### Search for a target mean nearest-neighbour distance among crystals that contain aluminium

The question was which of 13 crystals that contain aluminium had a mean nearest-neighbour distance of 1.91 Å, within 0.03 Å. I calculated the mean nearest-neighbour distance for one candidate at a time with r2SCAN in VASP.

I already had the mean atomic mass for all candidates:

```
candidate	structure	mean atomic mass (u)
AlGa3InAsP4	Cm	54.98
Y2Sc2AlInN6	Cm	41.13
Al2GaN3	P3m1	27.62
Al4CoPt	I422	60.32
BaAl4	I4/mmm	49.05
AlRu7	P-6m2	91.81
MgAlInTe2S2	C2	69.35
YAl3Sb4	Pmm2	82.11
ScAl3B4N8	Pm	17.57
AlIn5As6	Cm	87.55
ZrHfNbAlO8	I-4	43.13
Al5CoCu	Cm	36.77
AlInO2	R-3m	43.45
```

I relied on a trend seen in earlier results for crystals that contain aluminium: a higher mean atomic mass mostly came with a larger mean nearest-neighbour distance.

1. First I calculated AlInO2. Its mean nearest-neighbour distance was 2.14 Å.
2. That was too high, so I took a crystal with a lower mean atomic mass next: Al2GaN3, with a mean atomic mass of 27.62 u. It gave 1.90 Å.

That was within the tolerance of the target, so this crystal was the one I was looking for.